# The pressure that gives HfRuSn2O6 (P4/mmm) a chosen lattice parameter c

The task is to find the pressure that brings the lattice parameter c of HfRuSn2O6 (P4/mmm) to 8.01 Å, within 0.01 Å. Each run uses SevenNet-l3i5 in SevenNet 0.13.0. Runs are possible at 0, 4, 8 and 16 GPa only.

A first run at 0 GPa returns 8.11 Å. So far the result is too high, and pressure usually shortens the lattice parameters. The next run therefore uses 8 GPa and yields 8.01 Å. With this result inside the tolerance, the search concludes after two runs.